Which of the crystals that contain magnesium has the wanted minimum direct gap

Among 15 crystals that contain magnesium, which one has a minimum direct gap of 2.2 eV, within 0.2 eV? Calculations with rev-vdW-DF2 in CP2K 2026.2 check one candidate at a time. Earlier calculations provide the volume per atom. The table shows it for each candidate.

| candidate | structure | volume per atom (Å³) |
|---|---|---|
| BaMg2Sb2 | P-3m1 | 33.3 |
| MgCO3 | R-3c | 9.6 |
| Mg2SbN3 | Cmc2_1 | 14.2 |
| Mg3PbSe4 | P-43m | 30.6 |
| Mg2SnO4 | Imma | 12.1 |
| Mg2CdS3 | I-4m2 | 24.3 |
| MgHgTe2 | P3m1 | 36.0 |
| Mg3ZnS4 | R-3m | 17.7 |
| MgH2 | rutile | 10.4 |
| CaMgC2O6 | R-3 | 10.9 |
| CaMg2Sb2 | P-3m1 | 29.1 |
| MgF2 | fluorite | 10.2 |
| MgSiP2 | I-42d | 21.0 |
| SrMg2Sb2 | P-3m1 | 31.0 |
| MgH2O2 | P-3m1 | 8.2 |

We choose by volume per atom. For crystals that contain magnesium, a larger volume per atom has mostly gone with a smaller minimum direct gap.

1. Start with MgSiP2. The result is 1.4 eV.
2. The value is too low. A smaller volume per atom should help, so we try Mg2SbN3 (14.2 Å³). It gives 1.3 eV.
3. Mg2SbN3 went the wrong way, against the rule of thumb. The volume per atom alone does not decide the result. We continue. As the value falls short of the target, the next candidate is chosen with a smaller volume per atom. This is MgCO3 (9.6 Å³), which yields 5.5 eV.
4. A linear estimate from the last two results gives a volume per atom of about 13.2 Å³. The closest remaining candidate is Mg2SnO4 (12.1 Å³). Its result is 2.2 eV.

So this is the crystal we wanted. It meets 2.2 eV.